We want to find the pressure at which HfN (rock salt) has a maximum zone-centre phonon frequency without LO shift of 519.92 cm⁻¹, within 2.00 cm⁻¹. To find it, we use calculations with PBEsol, carried out in VASP. Calculations are available only at the following settings: 0, 3, 6 and 12 GPa.

A first run at 0 GPa yields 510.96 cm⁻¹. Since the first run already sat at one end of the range of settings and its value was too low, the remaining candidates all lie on one side of it. Of these, 3 GPa comes next, and it gives 521.04 cm⁻¹. With this, the target of 519.92 cm⁻¹ is met within the tolerance, and the search is complete.